Search among crystals that contain platinum for a given Young's modulus

The search covers 10 crystals that contain platinum and looks for a Young's modulus of 142 GPa within 4 GPa. Each candidate is calculated in turn with SevenNet-0 in SevenNet 0.13.0.

Each candidate's volume per atom, as obtained in earlier calculations, is given here.

```
candidate     structure  volume per atom (Å³)
Ni2CuPt12          I4/m                14.911
GaNiPt6          P4/mmm                14.953
SrCaCdPt2          Imm2                24.266
FeNiAuPt           Pmmm                14.154
PtIrO4             Cmmm                11.171
ScAu7Pt            Imm2                17.911
Fe2CoPt          I4/mmm                12.473
Ni4PtSi10          R-3m                13.868
Fe2Ni2AuPt3        Pmm2                13.771
FePt3        Cu3Au type                14.622
```

Within crystals that contain platinum, candidates with a larger volume per atom have mostly shown a lower Young's modulus in earlier results, which directs the selection.

Starting with Fe2CoPt, the result is 95 GPa.

To raise the result, PtIrO4 is tried, with a smaller volume per atom of 11.171 Å³. It gives 142 GPa.

This crystal is the one sought, and the search ends.